For FePd (R-3m) I wanted the share of Pd replaced by Ni at which the lattice parameter c reaches 12.8452 Å, within 0.0050 Å. I searched for it with PBEsol calculations in GPAW. The available settings are 0, 6.25, 12.5 and 25 %. No runs are possible between or beyond these values.

I started at 25 %, which gave 12.8177 Å.

The first run, made at the limit of the available settings, produced a value that was too low. All remaining candidates therefore lay on one side of it, and of these I took 12.5 %, which gave 12.8422 Å.

Since this lies within the tolerance, no further runs were needed. The search took two runs in total.